For Ta3CN2 (Cm), the thickness of a film with (010) faces is to be found at which the mean nearest-neighbour distance equals 2.1336 Å within 0.0020 Å. Runs are made with r2SCAN in the unnamed plane-wave code. Runs are limited to the following settings: 4.4, 5.9, 7.4 and 8.9 Å.

A first calculation is made at 7.4 Å, with the result 2.1256 Å. This is too low. Since one run does not show which direction to take, a second run is made at 4.4 Å, giving 2.0893 Å. Moving this way led away from the target, so the next run is made at 8.9 Å, yielding 2.1328 Å. The target of 2.1336 Å is thus reached within the tolerance, and the search ends here.

In the table below, each run is given in the order in which it was performed.

```json
[
  {"thickness (Å)": 7.4, "mean nearest-neighbour distance (Å)": 2.1256},
  {"thickness (Å)": 4.4, "mean nearest-neighbour distance (Å)": 2.0893},
  {"thickness (Å)": 8.9, "mean nearest-neighbour distance (Å)": 2.1328}
]
```